Among 10 crystals that contain calcium, the search looks for one with a band gap of 7.23 eV, within 0.20 eV. Each candidate is calculated separately with revPBE+D3(BJ) in CP2K 2026.2.

For each candidate, the volume per atom is already known from earlier calculations:

| candidate | volume per atom (Å³) |
|---|---|
| Ca4SbBr2N (I-4m2) | 25.791 |
| Ba3Ca3GaBiO2 (P-4m2) | 27.290 |
| KCaCO3F (P-6m2) | 14.693 |
| CaSeO4 (F-43m) | 17.567 |
| CaF2 (fluorite) | 14.033 |
| Ca3PbO (Pm-3m) | 22.380 |
| CaO (rock salt) | 13.845 |
| SrCa (P4/mmm) | 46.465 |
| Na2CaOF2 (P4/mmm) | 16.971 |
| Ca4SbPO (I4mm) | 23.086 |

In crystals that contain calcium, the band gap is mostly smaller when the volume per atom is larger, as earlier results show. The search uses this trend to pick candidates.

For Ca3PbO, the first candidate, the result is 0.00 eV. Since the value is below the target, a crystal with a smaller volume per atom is chosen next. This is CaF2, at 14.033 Å³, and it gives 7.35 eV. With this value inside the tolerance, the crystal is the one sought, and the workflow finishes after two runs.